Finding the pressure that gives NbAlO4 (P-4m2) a chosen minimum direct gap

Calculations with HSE06@PBE in GPAW seek the pressure at which the minimum direct gap of NbAlO4 (P-4m2) equals 4.292 eV, within 0.005 eV. The geometries come from an earlier relaxation with PBE. Calculations are available only at 0, 2, 4, 6 and 8 GPa.

The search starts at 0 GPa. This gives 4.240 eV.
A result that is too low at an extreme setting leaves settings on one side only. The search therefore continued with 4 GPa. This run gave 4.290 eV.
The result lies within the tolerance. No further runs were needed.